The question is which of 9 crystals that contain platinum reaches a density of states near the Fermi level of 0.4 states/eV per atom within 0.1 states/eV per atom. Each candidate gets its own revPBE calculation in Quantum ESPRESSO. For reference, here is the volume per atom of every candidate from earlier calculations.

```
candidate              volume per atom (Å³)
La2AlPtSi2 (Imm2)                     23.05
LiMg2Pt (Heusler)                     16.97
Ni3Pt (Cu3Au type)                    12.43
FePt3 (Cu3Au type)                    15.11
Nb3AlPtMo3 (R3)                       16.59
AlPt3 (Cu3Au type)                    15.18
InPt3 (Cu3Au type)                    16.77
Nb3AlPtW3 (R3)                        16.72
MnPtSb (half-Heusler)                 20.67
```

For crystals that contain platinum, earlier results suggest that the density of states near the Fermi level is mostly lower when the volume per atom is larger. I pick the next candidate with this in mind.

The first candidate is AlPt3, and its density of states near the Fermi level comes out as 0.7 states/eV per atom. That is too high, so I take a crystal with a larger volume per atom: LiMg2Pt, with 16.97 Å³. It gives 0.4 states/eV per atom. I stopped here, since this crystal fits the target of 0.4 states/eV per atom.